Target: an ionisation energy of 5.653 eV, within 0.100 eV. Candidates: 10 films that contain oxygen. Each is calculated in turn with PBEsol+U in SIESTA 5.4.2. Atomic positions and cells were first relaxed with PBEsol. The table lists the band gap of each candidate, taken from earlier calculations.

```
candidate         crystal structure    film  band gap (eV)
TiSiO4(100)                    Cmmm  12.5 Å            1.6
HfTiO4(100)                  Pmn2_1   3.9 Å            4.5
BaSrTiSnO6(100)                 I-4  11.3 Å            2.4
TiGe2O6(001)                     C2  17.3 Å            3.9
AlInCu2O4(11-20)              P-3m1   7.7 Å            0.6
Cs2CuAuO2(010)                 C2/m   8.7 Å            1.3
TiO2(001)                      Pnma  18.1 Å            3.1
ScInCu2O4(010)                 C2/m   8.1 Å            1.0
AlCuO2(100)                  Pna2_1  10.4 Å            1.5
TiSnO4(100)                  Pmn2_1   4.6 Å            1.7
```

Among films that contain oxygen, a larger band gap has mostly gone with a higher ionisation energy in earlier results. The choice follows this trend.

For BaSrTiSnO6(100), the first candidate, the ionisation energy comes out as 5.903 eV. The result exceeds the target, so a crystal with a smaller band gap follows. TiSnO4(100), with 1.7 eV, gives 5.856 eV. That is too high, so the next candidate has a smaller band gap: AlCuO2(100), at 1.5 eV. It gives 5.670 eV. The result lies within the tolerance, so this is the crystal being sought.